Share of Ru replaced by Al required for a target density in ScRu (CsCl type)

The question considered is which share of Ru replaced by Al brings the density of ScRu (CsCl type) to 4.1 g/cm³, with a tolerance of 0.2 g/cm³. It is answered by PBE calculations in VASP. Calculations are available only at the following settings: 0, 25, 50, 75 and 100 %.

The search begins at 0 %, where the result is 7.3 g/cm³. A value that is too high at the outermost setting leaves only one direction open. This was the outcome of the first run, and the search continued with 25 %, which gave 6.2 g/cm³. From the last two points, a linear estimate puts the target at roughly 73 %. The nearest setting is 75 %, where the result is 4.0 g/cm³. As the result falls within the tolerance, the search is complete.

All of the runs described in this section appear in the table below, ordered as they were performed.

| share replaced (%) | density (g/cm³) |
|---|---|
| 0 | 7.3 |
| 25 | 6.2 |
| 75 | 4.0 |